The task is to find, among 17 crystals that contain calcium, one whose formation energy equals -0.70 eV/atom within 0.09 eV/atom. Calculations with PBEsol in VASP 6.6.1 are done one candidate at a time. Earlier calculations give the volume per atom for every candidate. The following table lists them.

| candidate | structure | volume per atom (Å³) |
|---|---|---|
| K2CaSiO4 | I-42m | 16.1 |
| Ca3TlN | Pm-3m | 23.2 |
| SrCaScReO6 | F-43m | 12.6 |
| CaTi2Pb2 | P4/nmm | 25.2 |
| Ba2CaFeO4 | Pmmm | 16.8 |
| CaCu2SiSeS3 | Cm | 19.9 |
| Ca3ZrHfO7 | I4mm | 13.8 |
| Ca3Zr3In2N2 | P-4m2 | 19.7 |
| Ca2TiPbO6 | P4/mmm | 13.1 |
| CaY2Te3Se | Pm | 31.4 |
| Ca2TiMoO6 | P4/mmm | 11.7 |
| Ba2CaWSe6 | I4/m | 27.4 |
| Ca2NbPbO6 | P4/mmm | 14.2 |
| Ca3HfGeO7 | I4mm | 12.6 |
| CaTiCo2O6 | R32 | 9.3 |
| CaPbSe2 | R-3m | 27.1 |
| SrCa2Se3 | P-3m1 | 26.8 |

Among crystals that contain calcium, a larger volume per atom mostly goes with a higher formation energy. We use this to guide the search.

1. A first calculation, for CaTiCo2O6, gives a formation energy of -1.95 eV/atom.
2. The value is too low. A larger volume per atom is called for, so Ca3Zr3In2N2 comes next (19.7 Å³). The result is -0.83 eV/atom.
3. A linear estimate from the last two results points to a volume per atom near 20.9 Å³. The closest candidate left is CaCu2SiSeS3, with 19.9 Å³. Its value is -0.84 eV/atom.
4. This result for CaCu2SiSeS3 runs against the rule of thumb. Other factors besides the volume per atom play a part. The search proceeds. Being too low, this led us to a candidate with a larger volume per atom, namely Ca3TlN (23.2 Å³), for which the calculation gives -0.72 eV/atom.

This is the crystal we were looking for.